Dependence of the density of Ba2HfTiO6 (P4/mmm) on biaxial strain in the (100) plane

The target is a density of 7.61 g/cm³ for Ba2HfTiO6 (P4/mmm), within 0.03 g/cm³. The corresponding biaxial strain in the (100) plane is located by a sequence of r2SCAN calculations in VASP 6.6.1. The set of settings at which runs are possible is limited to -3, -1.5, 0, +1.5 and +3 %.

The search begins at +1.5 %, where the value is 7.14 g/cm³. The current value is too low. It is known that stretching a crystal usually lowers its density. The search therefore moves to -1.5 %, which yields 7.45 g/cm³. Linear estimation from the last two results places the target near -3.0 %. The closest setting available is -3 %, where the value is 7.61 g/cm³. The target, 7.61 g/cm³, is thus reached within the tolerance after three runs.